The volume per atom of YB2 (P6/mmm) was calculated with VASP 6.6.1 at the PBEsol level for several values of the strain along [11-20] under uniaxial stress, until a value of 11.77 Å³ was reached within 0.02 Å³. Only the settings -1, 0, +1 and +2 % could be sampled in the calculations.

The first calculation, performed at 0 %, yielded 11.82 Å³.

The value obtained so far was too high. Since stretching a crystal usually gives it more volume, the search moved to −1 %, which gave 11.74 Å³. No setting was found that meets the tolerance. The results for −1 % and 0 %, two neighbouring settings, lie on either side of 11.77 Å³. With 11.74 Å³, −1 % comes closest. Interpolating linearly between the two results gives an estimate of about −0.6 %.